Finding a wanted density among crystals that contain oxygen

Which of 14 crystals that contain oxygen has a density of 7.525 g/cm³, within 0.100 g/cm³? To answer this, the density is computed with PBEsol, using VASP, for one candidate at a time.

For all candidates, the mean atomic mass is available in advance, as shown below.

```
candidate,structure,mean atomic mass (u)
Rb2Se3N2O3,Pm,48.39
Re2WMoO12,P4mm,52.76
Sr2CdPdO4,P4/mmm,57.26
AlIn3C2O2,P3m1,53.43
ScGaO3,C2/c,32.54
TiWO5,Amm2,44.53
Sr3HfTi2O9,P4/mmm,45.41
LaLuMgO4,Aem2,57.45
GeSn3O8,C222,46.40
MnHO2,Pnma,21.99
Sr2CaO3,P-3m1,43.89
Al4CdCuO8,F-43m,29.42
CeHfO4,P4/nmm,63.77
Ti2NO,R-3m,31.43
```

Among crystals that contain oxygen, a higher mean atomic mass has mostly gone with a higher density in earlier results, and the search makes use of this.

The calculation for AlIn3C2O2, the first candidate, gives 5.817 g/cm³.

The value falls short of the target. The next choice is CeHfO4, which has a higher mean atomic mass of 63.77 u, and the calculation gives 8.988 g/cm³.

From the last two results, a linear estimate puts the target at a mean atomic mass of about 59.00 u. The best match among the remaining candidates is LaLuMgO4, with 57.45 u. It gives 7.526 g/cm³.

This is close enough to the target of 7.525 g/cm³, and the search among the crystals ends here.